## Finding the biaxial strain in the (110) plane that gives InP (zinc blende) a set minimum direct gap

We want to find the biaxial strain in the (110) plane at which the minimum direct gap of InP (zinc blende) reaches 2.296 eV, within 0.020 eV. We answer this with calculations using r2SCAN0 in VASP. Only the following settings are possible for the runs: -2, -1, 0, +1 and +2 %.

At 0 %, the first run gives 2.453 eV. The value is too high. With only one run, we do not know which direction helps. We try −1 % next and get 2.485 eV. The last change made the result worse. So we go to the other side, to +1 %. This gives 2.291 eV. This is within the tolerance, and the search is finished.